# Search for a specified electron affinity in sheets that contain selenium

Using PBEsol+D3(BJ) in PySCF 2.15.1, we calculate the electron affinity of 8 sheets that contain selenium one by one until a value of 4.0 eV, within 0.1 eV, is found. Prior to these calculations, the structures were relaxed with PBE+D3(BJ).

For each candidate, the band gap from earlier calculations is given below.

```
candidate                       form  band gap (eV)
SnSeS                   single layer          0.874
BiSb3Te4Se2                 2 layers          0.392
InSe                        2 layers          0.947
GaSe         turned 180°, Se over Ga          1.385
Al2SeS                  single layer          1.930
GeSnSe2S2               single layer          0.221
Bi2Se3                      2 layers          0.466
In2SeS                      2 layers          1.107
```

Earlier results for sheets that contain selenium link a larger band gap to a smaller electron affinity in most cases, and the candidates are chosen accordingly.

In2SeS is calculated first and gives an electron affinity of 4.7 eV. Since the result exceeds the target, the next candidate has a larger band gap. This is Al2SeS (1.930 eV), which gives 4.1 eV. This crystal meets the target, and no further candidates are examined.